Looking among 13 crystals that contain niobium for a maximum zone-centre phonon frequency without LO shift of 370 cm⁻¹ within 20 cm⁻¹. Maximum zone-centre phonon frequency without LO shift is calculated for one candidate at a time, with MACE-MPA-0 in MACE.

Volume per atom for each candidate, from earlier calculations:

| candidate | volume per atom (Å³) |
|---|---|
| TiNbMoSi6 (P2) | 14.1 |
| NbWSi3Ge (Cm) | 14.4 |
| MgNbC2 (P4/mmm) | 11.4 |
| CsLiNb2S6 (R32) | 22.4 |
| Ta3Nb5 (Pmmm) | 18.3 |
| HfTiNb2O8 (C222) | 13.1 |
| TaNbSe5 (Cm) | 34.0 |
| Nb6ZnSn (Pm-3) | 18.2 |
| Ta3NbO8 (P4/mmm) | 10.6 |
| NbVBC (R3m) | 10.6 |
| Ti3NbN4 (Pmmm) | 9.9 |
| Ba2NbBiO6 (Fm-3m) | 16.6 |
| Ta3Nb3Al4 (Amm2) | 17.1 |

Earlier results for crystals that contain niobium show that those with a larger volume per atom mostly have a lower maximum zone-centre phonon frequency without LO shift. This guides the choice. First candidate: TaNbSe5, maximum zone-centre phonon frequency without LO shift 258 cm⁻¹. The result is too low, so CsLiNb2S6 follows, its volume per atom smaller at 22.4 Å³. Result 379 cm⁻¹. This crystal lies within tolerance of the target, and the search is complete.